For WS3 (ReO3 type), the goal is a density of 4.67 g/cm³ within 0.01 g/cm³, and r2SCAN calculations in GPAW are used to find the biaxial strain in the (111) plane that achieves it. Because the runs could be performed only at -2.4, -1.2, 0, +1.2 and +2.4 %, the search for the wanted value is restricted to these settings.

We begin at 0 %, which yields 4.58 g/cm³. The value so far was too low. Because stretching a crystal usually lowers its density, the next run used -1.2 %, which gave 4.63 g/cm³. A straight line through the last two runs reaches the target at about -2.2 %. The nearest available setting is -2.4 %, which gives 4.67 g/cm³. The value is therefore acceptable, and the search concludes after three runs in total.

The following table summarizes each of the runs described above, listed in the order they were made.

| strain (%) | density (g/cm³) |
|---|---|
| 0 | 4.58 |
| -1.2 | 4.63 |
| -2.4 | 4.67 |